The task: among 10 films with (11-20) faces, find one with an electron affinity of 3.51 eV, give or take 0.08 eV. Each candidate is calculated separately with HSE03, using VASP. Keep in mind that the geometries come from an earlier relaxation with PBE.

The table below lists the band gap of each candidate, known from earlier calculations.

```
candidate       crystal structure             film  band gap (eV)
ZnCdO2(11-20)                P3m1            6.9 Å           1.99
TlBiSe2(11-20)               R-3m           10.8 Å           0.36
SnPbSeS(11-20)                R3m            8.5 Å           1.37
ScCuTe2(11-20)               P3m1            8.5 Å           1.62
GaInAs2(11-20)               P3m1            4.2 Å           2.24
Sc2CS(11-20)                 P3m1            5.7 Å           1.45
LaAuO2(11-20)                R-3m            3.9 Å           4.00
Si3Sn(11-20)                 P3m1  4.1 Å, H-capped           3.22
GaInSb2(11-20)               P3m1            9.1 Å           1.32
AlBSbAs(11-20)                R3m            7.8 Å           1.09
```

Earlier results for films with (11-20) faces show that those with a larger band gap mostly have a smaller electron affinity. We use this to guide the choice.

1. As a first try we take Si3Sn(11-20). The calculated electron affinity is 2.62 eV.
2. This is too low, so a crystal with a smaller band gap is chosen next: GaInAs2(11-20), with a band gap of 2.24 eV. It gives 3.50 eV.

That matches the target of 3.51 eV, so the search ends with this crystal.